Which of the crystals of space group C222_1 that contain oxygen has the wanted band gap

Which of 8 crystals of space group C222_1 that contain oxygen has a band gap of 5.6 eV, within 0.2 eV? The band gap is calculated for one candidate at a time, with PBE0@PBE in GPAW. Before these calculations, the crystal structures had been relaxed with another method, PBEsol.

Known beforehand is the mean atomic mass of each candidate:

| candidate | mean atomic mass (u) |
|---|---|
| LaSb3O9 | 49.86 |
| Li2BeSiO4 | 14.37 |
| LaAs3O9 | 39.05 |
| LaN3O9 | 24.99 |
| LaP3O9 | 28.91 |
| SiO2 | 20.03 |
| SiCO4 | 17.35 |
| SiGeO4 | 27.45 |

The choice is guided by earlier results. In crystals of space group C222_1 that contain oxygen, a higher mean atomic mass mostly comes with a smaller band gap.

1. The first candidate is SiGeO4. Its band gap comes out at 7.1 eV.
2. The value is above the target. Next is LaAs3O9, with a higher mean atomic mass of 39.05 u. It gives 5.7 eV.

The result matches 5.6 eV within the tolerance. The search among the crystals stops here.